Among 14 crystals with the cubic perovskite structure, a crystal with an elastic constant C11 of 347 GPa is sought, within a tolerance of 10 GPa. Each candidate is calculated in turn, with r2SCAN in the unnamed code.

Earlier calculations provide the mean nearest-neighbour distance for every candidate, as given in the following table.

```
candidate,mean nearest-neighbour distance (Å)
KNiF3,2.170
RbPbI3,3.430
SrTiO3,2.115
SnPbO3,2.207
LaAlO3,2.050
RbGeI3,3.191
KCdF3,2.374
CsSnF3,2.562
CaTiO3,2.085
CaRuO3,2.107
KZnF3,2.191
RbSnI3,3.359
SrGeO3,2.059
AlBiO3,2.034
```

Earlier results for crystals with the cubic perovskite structure show that those with a larger mean nearest-neighbour distance mostly have a lower elastic constant C11. This trend guides the choice of candidates here.

The search began with SnPbO3. Its elastic constant C11 came out as 305 GPa. Too low. Following the rule of thumb, SrGeO3 was chosen next for its smaller mean nearest-neighbour distance of 2.059 Å, and it gave 333 GPa. The value lies below the target. The next calculation was for AlBiO3, which has a smaller mean nearest-neighbour distance (2.034 Å), and the result was 349 GPa. The result matches the target of 347 GPa, so this is the crystal that was looked for. The search took three runs.